Searching crystals of four elements for a chosen minimum direct gap

Which of 11 crystals of four elements had a minimum direct gap of 5.0 eV, within 0.2 eV? The minimum direct gap was calculated for one candidate at a time with AM05 in ABINIT. Before these calculations, the crystal structures had been relaxed with PBEsol.

Each candidate's mean atomic mass was already available and is listed below.

```
candidate	structure	mean atomic mass (u)
Mg4HfSiO8	F-43m	30.8
ZrHf2TiO8	I-42m	52.0
Zn3CdTeS3	P3m1	66.5
LaYSi2O7	C2	36.0
Sr2ZrTiO6	Fm-3m	41.0
Ca2ZrTiO6	Fm-3m	31.5
AlIn2Cu3O6	C2/m	45.3
LuZnAgP2	P3m1	82.0
YScSi2O7	C2	27.5
AlGaInP3	P3m1	50.7
MgPbSeS	P3m1	85.6
```

The choice of candidates drew on a pattern seen earlier in crystals of four elements: where the mean atomic mass was higher, the minimum direct gap was mostly smaller.

1. The first candidate was AlGaInP3, with a minimum direct gap of 1.1 eV.
2. The value was too low, pointing to a lower mean atomic mass. The next candidate, Mg4HfSiO8 with 30.8 u, gave 4.4 eV.
3. Too low, and the search moved to a lower mean atomic mass, choosing YScSi2O7 (27.5 u), which gave 5.0 eV.

This was the crystal in question, since its value lay within the tolerance of the target.